The volume per atom of TiRu5W4 (P4/mmm) should come to 14.970 Å³, within 0.020 Å³. The biaxial strain in the (001) plane that achieves this is sought with r2SCAN in VASP 6.6.1. The available settings are 0, +0.8, +1.6 and +2.4 %, and nothing in between can be run.

At 0 %, the first result is 14.732 Å³.

The value so far is too low. Since stretching a crystal usually gives it more volume, the next setting is +1.6 %. It gives 14.961 Å³. This lies within the tolerance. Done in two runs.